The search covers 8 crystals that contain yttrium and looks for an effective electron mass of 1.2 mₑ within 0.1 mₑ. Each candidate is calculated in turn with LDA in Quantum ESPRESSO. All calculations use structures relaxed earlier with PBE.

Each candidate's minimum direct gap, as obtained in earlier calculations, is given here.

```
candidate  structure  minimum direct gap (eV)
YScSi2O7          C2                     4.69
Y2Sc2InN5        R3m                     1.15
La5YO9            R3                     3.91
YScIn2N4        Fmmm                     1.26
Y2ScInN4        C2/m                     1.36
Y2ScInN4         R3m                     1.44
YBi2ClO4      P4/mmm                     1.53
YScInN3         P3m1                     1.96
```

For crystals that contain yttrium, the effective electron mass is mostly larger where the minimum direct gap is larger, according to earlier results. The next candidate is chosen on this basis.

Run 1: Y2ScInN4 (R3m), giving 0.4 mₑ.

The result lies below the target, so the search moves to a larger minimum direct gap. YScInN3, at 1.96 eV, gives 0.5 mₑ.

This is too low, so the next candidate has a larger minimum direct gap: La5YO9, with 3.91 eV. It gives 1.2 mₑ.

With this crystal the target 1.2 mₑ is met, and the search ends after three runs.